The question is which of 9 crystals of three elements reaches a band gap of 1.04 eV, to within 0.20 eV. Each candidate is calculated in turn using HSE06@PBE in GPAW. All structures used here had first been relaxed with r2SCAN.

For every candidate, the mean atomic mass is known beforehand, as shown below.

| candidate | mean atomic mass (u) |
|---|---|
| Cd4CF4 (I4/mmm) | 59.7 |
| In2HgTe4 (I-4) | 134.4 |
| LuNbO4 (Cmmm) | 55.3 |
| TaNO (C2/m) | 70.3 |
| BSbO4 (I4_1/amd) | 32.8 |
| LiHS (Ama2) | 13.3 |
| KNbO3 (R3m) | 36.0 |
| SiGeO4 (Imm2) | 27.5 |
| Si2CO6 (C222) | 18.2 |

Among crystals of three elements, a higher mean atomic mass has mostly come with a smaller band gap in earlier results. The search used this to decide which candidate to try. We start with LiHS, which gives a band gap of 4.59 eV. Too high, so a crystal with a higher mean atomic mass is tried: TaNO, at 70.3 u, which gives 3.57 eV. The value lies above the target. The next candidate, In2HgTe4, has a higher mean atomic mass of 134.4 u and gives 1.16 eV. The result matches the target of 1.04 eV within the tolerance, so this crystal is the one sought.